Among 9 crystals of space group Amm2 that contain chlorine, we looked for a crystal whose effective electron mass came to 0.21 mₑ, to within 0.04 mₑ, running PBE in VASP 6.6.1 for one candidate at a time. Here is the band gap for each candidate, as known from earlier calculations.

| candidate | band gap (eV) |
|---|---|
| K5PS4Cl2 | 2.774 |
| Cs2Sn2Br3Cl3 | 1.099 |
| Cs2Pb2Br3Cl3 | 2.047 |
| W2Pb6Br3ClO10 | 2.487 |
| Cs2Pb2Cl5F | 2.528 |
| NaLiCl2O8 | 5.357 |
| Li5PS4Cl2 | 2.715 |
| Ag5PS4Cl2 | 1.326 |
| Sr2Bi2BrClO4 | 3.243 |

For crystals of space group Amm2 that contain chlorine, earlier results suggested that when the band gap was larger, the effective electron mass was mostly larger too. That steered the choice. Our first calculation was for Li5PS4Cl2 and gave an effective electron mass of 1.25 mₑ. With the result above the target, we chose Cs2Sn2Br3Cl3, which had a smaller band gap at 1.099 eV, and got 0.20 mₑ. So this crystal was the one, and the search ended.